Which of these 14 crystals that contain phosphorus has a minimum direct gap of 0.65 eV, to within 0.09 eV? To find out, we calculate the minimum direct gap for one candidate at a time, using evGW@r2SCAN in VASP 6.6.1. Before these calculations, the crystal structures had been relaxed with r2SCAN.

For each candidate, the mean atomic mass is already available. The table below lists it.

| candidate | mean atomic mass (u) |
|---|---|
| AlInP2 (Pmn2_1) | 50.94 |
| Ga6SbAsP4 (C222) | 61.58 |
| Ag6AsPS8 (Pm) | 63.10 |
| KInP2S7 (C2) | 40.03 |
| Al6Sb3As2P (Cm) | 59.00 |
| AlBP2 (Pmn2_1) | 24.93 |
| Al3As2P (I-4m2) | 43.63 |
| Al6SbAsP4 (C222) | 40.21 |
| In6SbAsP4 (C222) | 84.12 |
| In2CdGeP4 (I-42m) | 67.32 |
| GaIn4Sb2P3 (Imm2) | 86.54 |
| ZnSnP2 (P-4m2) | 61.51 |
| Ga3InP4 (P-43m) | 55.99 |
| GaIn4As2P3 (Imm2) | 77.18 |

Earlier results for crystals that contain phosphorus show that those with a higher mean atomic mass mostly have a smaller minimum direct gap. We can use this to guide our choice among the candidates. First we take Ag6AsPS8, for which the minimum direct gap is 2.08 eV. The result is above the target. Moving to a higher mean atomic mass leads to GaIn4Sb2P3, whose mean atomic mass is 86.54 u. The calculation gives 0.60 eV. Because this result is within the tolerance, this crystal is the one we were looking for.